We determine the biaxial strain in the (0001) plane at which the maximum zone-centre phonon frequency without LO shift of In2AsP (R3m) reaches 287.69 cm⁻¹ to within 0.60 cm⁻¹, using PW91 calculations in SIESTA 5.4.2. The search is restricted to the discrete settings -1.5, 0, +1.5 and +3 %.

Starting at 0 %, we obtain 291.94 cm⁻¹. With the result too high and only one point available, the trend cannot be inferred, so we also calculate at -1.5 %, obtaining 296.62 cm⁻¹. A straight line through the last two runs reaches the target at approximately +1.4 %. The nearest available setting, +1.5 %, gives 288.05 cm⁻¹. The target is reproduced within the tolerance, and the search terminates at this point.

All calculations are summarised in the following table, in chronological order.

```
strain (%)  max. phonon at Γ, no LO shift (cm⁻¹)
0                                         291.94
-1.5                                      296.62
1.5                                       288.05
```